This search covers 13 crystals that contain sulfur. The target volume per atom is 22.306 Å³, with a tolerance of 0.400 Å³. One candidate at a time is calculated with r2SCAN, using VASP. Before the search, the mean atomic mass is known for all candidates. Here are the values.

\begin{tabular}{lr}
\hline
candidate & mean atomic mass (u) \\
\hline
MgS2 (C2/m) & 29.48 \\
AlGaIn6S8 (Amm2) & 65.13 \\
Cd2TeS (R3m) & 96.12 \\
MgZn5TeSe3S2 (Pm) & 64.99 \\
Hg6TeSeS4 (P3m1) & 128.20 \\
ZrWS4 (Pc) & 67.22 \\
AlIn3S6 (R3) & 56.38 \\
Ga3InS6 (P1) & 51.63 \\
CdAg2SnSe2S2 (Ama2) & 83.62 \\
Ca4Se3S (Pm-3m) & 53.66 \\
Mg2PbS3O12 (P6\_3/m) & 30.22 \\
Hf2Sn2Te3Se4S (P1) & 110.43 \\
Li2GePbS4 (P-42\_1m) & 52.74 \\
\hline
\end{tabular}

For crystals that contain sulfur, earlier results link mean atomic mass and volume per atom. When the mean atomic mass is higher, the volume per atom is mostly larger as well. This guides the search. Cd2TeS is the first candidate. It gives a volume per atom of 30.193 Å³. This is above the target. A lower mean atomic mass should help. Ca4Se3S has a mean atomic mass of 53.66 u, and its result is 25.451 Å³. The value is too high. We therefore choose a crystal with a lower mean atomic mass. That crystal is MgS2, with 29.48 u. It gives 20.390 Å³. A linear estimate suggests a mean atomic mass of about 38.63 u. No remaining candidate is closer to this than Mg2PbS3O12, at 30.22 u. The calculation gives 12.816 Å³. Against the rule of thumb, Mg2PbS3O12 moved the value away from the target. The mean atomic mass is therefore not the only thing that matters. The search proceeds. Since the result is too low, the next candidate has a higher mean atomic mass. It is Li2GePbS4, whose mean atomic mass is 52.74 u. The calculation gives 22.330 Å³. This is within the tolerance of the target. This crystal is the one we were looking for.